## Selecting from crystals that contain indium by effective electron mass

Aim of this series: pick out, from 11 crystals that contain indium, a crystal with an effective electron mass of 0.108 mₑ within 0.006 mₑ, calculating one candidate at a time with PBE+D3(BJ) in VASP 6.6.1. The calculations started from structures already relaxed with PBEsol. The minimum direct gap of each candidate was already known from earlier calculations:

| candidate | minimum direct gap (eV) |
|---|---|
| InGaZnO4 (R3m) | 1.269 |
| AlIn4N5 (C2/m) | 0.949 |
| AlIn2Sb2P (Cm) | 0.348 |
| Al2InSbAs2 (Imm2) | 0.667 |
| Al2GaInN4 (P-42m) | 1.935 |
| AlGaInN3 (Cm) | 1.304 |
| AlGaInAs3 (Imm2) | 0.510 |
| GaInCdO4 (R3m) | 0.743 |
| ZnIn2Te4 (I-4) | 0.938 |
| Al2Ga3InAs6 (P31m) | 0.481 |
| AlInHgTe4 (I-4) | 1.040 |

Earlier results for crystals that contain indium showed that those with a larger minimum direct gap mostly had a larger effective electron mass. This guided the choice of candidates.

A first calculation on AlGaInAs3 gave an effective electron mass of 0.040 mₑ. Too low, so a crystal with a larger minimum direct gap was taken next: AlInHgTe4 (minimum direct gap 1.040 eV). It gave 0.105 mₑ. Its result lay within the tolerance, so this was the crystal looked for. The search ended after two runs.